Which of 13 crystals of three elements has a band gap of 1.56 eV, to within 0.20 eV, is determined by calculating one candidate after another with LDA in GPAW. The structures used here were obtained from a previous relaxation with r2SCAN.

The mean atomic mass of each candidate is already known and is listed in the following table.

```
candidate  structure  mean atomic mass (u)
GaIn7Sb8       P-4m2                 115.5
Al6Sb5As          Cm                  70.5
Mg3TeSe2        P3m1                  59.7
Cr5W2N7        P-6m2                  51.8
NbNCl         Pmn2_1                  47.5
HfGeO4        I4_1/a                  52.5
InNi2Cu       I4/mmm                  73.9
Ga4As3P         Amm2                  66.8
Si5PbC6           Cm                  35.0
ZnSnAs2        I-42d                  83.5
HfSiO4        I4_1md                  45.1
Si5Ge5Sn2         Cm                  61.7
Lu2Si2O7        C2/m                  47.1
```

Candidates were chosen with reference to earlier results for crystals of three elements, which show that a higher mean atomic mass mostly goes with a smaller band gap.

The search is started with ZnSnAs2, which gives 0.00 eV. A crystal with a lower mean atomic mass is required because the result lies below the target. Si5Ge5Sn2, with a mean atomic mass of 61.7 u, is calculated next and gives 0.00 eV. Since the value is too low, the search moves to a lower mean atomic mass. For HfSiO4, with 45.1 u, 3.15 eV is obtained. From a linear estimate, a mean atomic mass of about 53.5 u is expected to give the target. The calculation is therefore performed for HfGeO4 (52.5 u), the closest remaining candidate, giving 4.16 eV. Against the expected tendency, HfGeO4 gives a value further from the target, so the mean atomic mass cannot be the sole criterion. Further calculations are performed. With the result above the target, Mg3TeSe2 is selected next for its higher mean atomic mass of 59.7 u. This yields 1.44 eV. This is within the tolerance of the target, 1.56 eV, and this crystal is therefore identified as the one sought. The search ended after five runs.